We wish to know the biaxial strain in the (110) plane at which the band gap of CdS (zinc blende) comes to 0.761 eV, give or take 0.009 eV. Calculations with LDA, carried out in FLEUR, will settle the question. It should be borne in mind that the atomic positions and cell shapes come from a prior relaxation with PBEsol. The settings at which a run can be made are 0, +0.75, +1.5 and +2.25 %, and none besides.

At 0 % the calculation gives 0.870 eV. The opening run, at an extreme setting, gave too high a value. That leaves settings on a single side. Next is +1.5 %, with a result of 0.757 eV. That result is close enough to the target of 0.761 eV, and the search ends after two runs. To hit 0.761 eV exactly, interpolation between the runs points to a setting of about +1.447 %.